It was to be determined which of 9 crystals of four elements has an effective electron mass of 1.86 mₑ within 0.07 mₑ. Candidates were calculated one after the other using VASP at the PBEsol level.

The band gap of each candidate is known from earlier calculations and is listed below.

| candidate | band gap (eV) |
|---|---|
| La2YAlO6 (P3m1) | 2.7 |
| Lu2InSbO6 (R3) | 2.2 |
| Ca2SiGeN4 (I-4) | 3.7 |
| Sc3InSi4O14 (C2) | 4.0 |
| Al2Ga2SbAs3 (Fmm2) | 0.6 |
| YScSi2O7 (C2) | 4.7 |
| Cs2AgBiBr6 (Fm-3m) | 1.1 |
| Al7GaAs6P2 (Imm2) | 1.2 |
| HfSi2GeO8 (P1) | 3.9 |

Among crystals of four elements, a larger band gap has mostly been found together with a larger effective electron mass in earlier results. The choice of the next candidate is guided by this.

The first candidate was Al2Ga2SbAs3, for which an effective electron mass of 0.13 mₑ was obtained. Since the last result was too low, a candidate with a larger band gap was taken. For Sc3InSi4O14 (4.0 eV), 0.65 mₑ was obtained. The value falls short of the target. Accordingly, YScSi2O7, whose band gap is larger at 4.7 eV, was calculated next and yielded 1.84 mₑ. This crystal meets the tolerance and is recorded as the result of the search, which required three runs.